This section determines, by SevenNet-l3i5 calculations in SevenNet, the strain along [001] under uniaxial stress that brings the maximum zone-centre phonon frequency without LO shift of LaYAl2O6 (P4/mmm) to 742 cm⁻¹ with a tolerance of 1 cm⁻¹. It should be borne in mind that the workflow permits runs at -1.6, -0.8, 0, +0.8 and +1.6 % alone.

At +0.8 %, the starting point, the result is 751 cm⁻¹.

The value is too high. With only one point there is no indication of direction, so a second run follows at −0.8 %, giving 742 cm⁻¹. This falls within tolerance, so the search is complete after two runs.